### Choice of share of Na replaced by Li for a target density in NaBr (rock salt)

For NaBr (rock salt) I look for the share of Na replaced by Li that brings the density to 3.27 g/cm³ within 0.02 g/cm³. The runs are PBEsol calculations done in Quantum ESPRESSO 7.5. Only the settings 0, 25, 50, 75 and 100 % are open to calculation.

The run at 100 % comes first and gives 3.64 g/cm³. I began at an extreme setting, and the value came out too high. That leaves the settings on a single side, and of these I take 50 % next. The result is 3.39 g/cm³. The linear estimate through the last two points is 26 %. Taking the nearest available setting, 25 %, I obtain 3.32 g/cm³. Drawing a straight line through the two latest results, I expect the target at roughly 7 %. The nearest setting I can use is 0 %. It gives 3.27 g/cm³. This result lies close enough to 3.27 g/cm³, and the search ends after four runs.